We looked for the strain along [1-100] under uniaxial stress that brings the mean nearest-neighbour distance of TaSi2 (P6_422) to 2.5628 Å, with a tolerance of 0.0005 Å, using PET-OMAD-S in UPET 0.3.1. Our choice was restricted to the settings we could actually run, which were -3, -1.5, 0, +1.5 and +3 %.

The run at 0 % comes out at 2.5651 Å. This is higher than we want, and we need a second point to see which way to go. At −3 % we get 2.5694 Å.

From a straight line through the last two runs we expect the target at about +1.6 %. The nearest setting is +1.5 %, giving 2.5625 Å. That is within the tolerance, so the search stops here.